**Which of the crystals of two elements meets a target Fermi velocity**

The aim is to find, among 13 crystals of two elements, one with a Fermi velocity of 10.1 ×10⁵ m/s, within 0.3 ×10⁵ m/s. Candidates are calculated one by one with PBE in CP2K 2026.2. The volume per atom of every candidate is known from earlier calculations:

\begin{tabular}{lr}
\hline
candidate & volume per atom (Å³) \\
\hline
NbGa2 (P6/mmm) & 16.464 \\
TiCo (WC type) & 13.602 \\
PtW (Pmma) & 15.460 \\
ZnIn (WC type) & 22.495 \\
CoSi (CsCl type) & 10.810 \\
Ni3Sn (Fm-3m) & 13.283 \\
TaCu (P4/mmm) & 15.112 \\
AlNi (Pmmn) & 12.631 \\
PtTe2 (CdI2 type) & 27.031 \\
Al2Pd (antifluorite) & 17.598 \\
RhRu3 (Cu3Au type) & 14.002 \\
ZrNb3 (P2/m) & 19.162 \\
GaPb (I-4m2) & 26.867 \\
\hline
\end{tabular}

Within crystals of two elements, earlier results indicate that the Fermi velocity is mostly higher where the volume per atom is larger. This guides which candidate comes next.

The search starts with NbGa2, which gives 4.4 ×10⁵ m/s. Since the result lies below the target, GaPb comes next, with a larger volume per atom of 26.867 Å³. Its value is 10.2 ×10⁵ m/s. With this result, the crystal sought is found after two runs.